A search among crystals of three elements for a prescribed volume per atom

Objective: one of 12 crystals of three elements with a volume per atom of 11.82 Å³, to within 0.60 Å³. Method: SevenNet-0+D3(BJ) in SevenNet, one candidate per run.

Known values of mean atomic mass for all candidates are as follows.

```
candidate	structure	mean atomic mass (u)
ScNbO4	P-4m2	33.6
CdHg2Se3	P3m1	125.1
Y2InN3	Immm	55.8
GaInSe2	P-6m2	85.6
GaInSe2	P3m1	85.6
MgZnO2	Pmn2_1	30.4
ZrNCl	R-3m	46.9
Zn2PI	R3m	72.2
GaInAs2	R3m	83.6
AlGa4P5	R3m	46.1
HfTiSe4	P2_1	90.4
YTaO4	P2/c	55.6
```

Earlier results for crystals of three elements show that a higher mean atomic mass mostly accompanies a larger volume per atom. This trend guides the choice of candidates. Starting with ZrNCl, the volume per atom is 17.47 Å³. This is above the target, so the next candidate has a lower mean atomic mass: MgZnO2, with a mean atomic mass of 30.4 u. It gives 12.03 Å³. As this result lies within tolerance of the target value, this crystal is the one sought.